Which biaxial strain in the (100) plane gives Cu2GeTe3 (Imm2) a density of 6.08 g/cm³? A deviation of up to 0.01 g/cm³ is accepted. The density is calculated with PBEsol in VASP. The available settings are -2, -1, 0, +1 and +2 %. No others can be computed.

Start at -1 %. This gives 6.21 g/cm³. The result is too high, and stretching a crystal usually lowers its density. So +1 % is the next setting. It yields 6.08 g/cm³. This is within the tolerance. The search ends.